Finding the pressure that gives HfSnO4 (I4_1/a) a chosen band gap

Calculations with HSE06@PBE in GPAW 26.7.0 seek the pressure at which the band gap of HfSnO4 (I4_1/a) equals 5.22 eV, within 0.02 eV. The geometries come from an earlier relaxation with r2SCAN. Runs can be made at 0, 4, 8 and 12 GPa only.

At 0 GPa, the first result is 4.85 eV. A result that is too low at an extreme setting leaves settings on one side only. The search therefore continued with 4 GPa. This run gave 5.00 eV. The last two runs define a straight line. It meets the target at about 9.9 GPa. The next run is at 8 GPa, the nearest setting. The result is 5.12 eV. A linear estimate from the last two runs puts the target near 11.3 GPa. The closest setting is 12 GPa, which gives 5.23 eV. The value is within the tolerance of the target, so the search stopped.